We want the strain along [010] under uniaxial stress at which NbAlO4 (C2/m) has a uniaxial stress of 1.96 GPa. A tolerance of 0.40 GPa is allowed. The runs use PBEsol in VASP. The available settings are -1.6, -0.8, +0.8 and +1.6 %. No other values can be run.

The first run is at +1.6 %. It gives 4.33 GPa. The current result is too high. We know that more stretching needs more tensile stress. So we move to +0.8 %. The result there is 2.22 GPa. The result lies within the tolerance, so the search is over.